Screening crystals of space group I4/m that contain nitrogen by formation energy

Candidates: 9 crystals of space group I4/m that contain nitrogen. Target formation energy: -1.1049 eV/atom, within 0.0400 eV/atom. Method: r2SCAN in VASP 6.6.1, one candidate at a time.

The table lists the mean nearest-neighbour distance for each candidate. The values come from earlier calculations.

| candidate | mean nearest-neighbour distance (Å) |
|---|---|
| ZrTi4N5 | 2.099 |
| Ti4CrN5 | 2.093 |
| V4CrN5 | 2.012 |
| Ti5CN4 | 2.108 |
| Sc4AlN5 | 2.162 |
| ZrW4N5 | 2.107 |
| Zr4CrN5 | 2.214 |
| YSc4N5 | 2.230 |
| HfTi4N5 | 2.109 |

Earlier results cover crystals of space group I4/m that contain nitrogen. In these, the formation energy is mostly lower where the mean nearest-neighbour distance is larger. The search uses this as a guide.

The opening candidate, Zr4CrN5, yields -1.7111 eV/atom. The value lies below the target. A candidate with a smaller mean nearest-neighbour distance is needed. Sc4AlN5, at 2.162 Å, gives -1.9833 eV/atom. The result for Sc4AlN5 moved away from the target. This goes against the rule of thumb. The mean nearest-neighbour distance alone does not decide the outcome. As the result falls short of the target, ZrTi4N5, with a smaller mean nearest-neighbour distance of 2.099 Å, is calculated next and gives -1.9368 eV/atom. The result is too low. Next is V4CrN5, with a smaller mean nearest-neighbour distance (2.012 Å). It gives -1.1046 eV/atom. This crystal meets the target of -1.1049 eV/atom. The search stops.